### Finding the strain along [100] under uniaxial stress that gives ZrSi2O6 (C222) the wanted volume per atom

At what strain along [100] under uniaxial stress does ZrSi2O6 (C222) reach a volume per atom of 17.784 Å³, within 0.010 Å³? To find out, I run calculations with rigid-ion Morse in LAMMPS 22 Jul 2025. Runs are possible only at the following settings: -2, -1, 0, +1 and +2 %.

Starting at 0 %, the calculation gives 17.738 Å³.

The value so far is too low. Since stretching a crystal usually gives it more volume, the next run moves to +1 %, which gives 17.789 Å³.

This lies within the tolerance of the target, so the search ends here.

Between the runs, an interpolation puts the exact value of 17.784 Å³ at about +0.90 %.